**Selecting from crystals of two elements by minimum direct gap**

Target: a minimum direct gap of 2.440 eV within 0.200 eV, among 13 crystals of two elements. Each candidate is calculated in turn with AM05 in ABINIT. Structures were relaxed beforehand with PBE.

Known mean atomic mass of each candidate:

| candidate | structure | mean atomic mass (u) |
|---|---|---|
| TiO2 | I4_1/amd | 26.6 |
| BN | wurtzite | 12.4 |
| Si9Sn | I-4 | 37.1 |
| GeO2 | P4_12_12 | 34.9 |
| Si9Pb | I-4 | 46.0 |
| MgF2 | fluorite | 20.8 |
| GaN | wurtzite | 41.9 |
| TiO2 | P6_222 | 26.6 |
| SiC | P3m1 | 20.0 |
| Na2Te | antifluorite | 57.9 |
| Cs2Te | antifluorite | 131.1 |
| MgF2 | rutile | 20.8 |
| SiO2 | P6_222 | 20.0 |

In earlier results for crystals of two elements, mean atomic masses and minimum direct gaps mostly move in opposite directions: a higher mean atomic mass usually means a smaller minimum direct gap. This guides the choice.

For BN, the first candidate, minimum direct gap is 8.190 eV.

The value is above the target, so the next candidate has a higher mean atomic mass. This is Na2Te (57.9 u), which gives 2.080 eV.

A straight line through the last two results gives a mean atomic mass of about 55.2 u. The nearest candidate left, Si9Pb with 46.0 u, gives 0.985 eV.

The result for Si9Pb runs against the rule of thumb, showing that more than mean atomic mass matters. The search continues. Since the result falls short, the next pick has a lower mean atomic mass: TiO2 (I4_1/amd) at 26.6 u, yielding 2.418 eV.

This crystal is the one looked for, and the search ends here.